At what biaxial strain in the (001) plane does the density of states near the Fermi level of TiNbMo2 (Imm2) reach 0.929 states/eV per atom, within 0.005 states/eV per atom? To be settled by PBEsol calculations in ABINIT. Calculations are limited to the settings 0, +0.8, +1.6 and +2.4 %.

At 0 % the result is 0.844 states/eV per atom. A value below the target at the end of the range leaves only one direction open. The run with +0.8 % comes next and gives 0.889 states/eV per atom.

From a linear estimate the target lies at about +1.51 %. The run at +1.6 %, as near as is available, gives 0.926 states/eV per atom. This is close enough to 0.929 states/eV per atom, so the search ends here, after three runs.

For reference, the full list of runs, in the sequence they were done:

```
strain (%)	DOS within 0.2 eV of the Fermi level (states/eV per atom)
0	0.844
0.8	0.889
1.6	0.926
```